The search is for one of 12 crystals of space group I-4m2 with a Fermi velocity of 2.963 ×10⁵ m/s, give or take 0.400 ×10⁵ m/s. Each candidate is calculated in turn with PBE in GPAW. The crystal structures were relaxed beforehand with PBEsol, a different method from the one used for these values.

The table below gives the mean atomic mass, which is known for all candidates:

| candidate | mean atomic mass (u) |
|---|---|
| TaSi | 105 |
| MnFeNi2 | 57 |
| RbMnTe2 | 99 |
| HgTe | 164 |
| InSi | 71 |
| CoNiPt2 | 127 |
| SiSn | 73 |
| AlCoNiCu | 52 |
| Ti2NiSi | 46 |
| NbRuGe2 | 85 |
| NbAl2Ni | 51 |
| CdTe | 120 |

Past results for crystals of space group I-4m2 point the way, since a higher mean atomic mass in these crystals has mostly come with a higher Fermi velocity.

The search begins with InSi, giving 10.310 ×10⁵ m/s. The result is above the target, so we turn to a crystal with a lower mean atomic mass, namely Ti2NiSi (46 u), which gives 2.138 ×10⁵ m/s. Drawing a straight line through the last two points suggests a mean atomic mass of roughly 49 u. The nearest remaining candidate is NbAl2Ni (51 u), which gives 2.963 ×10⁵ m/s. This is the crystal we were looking for.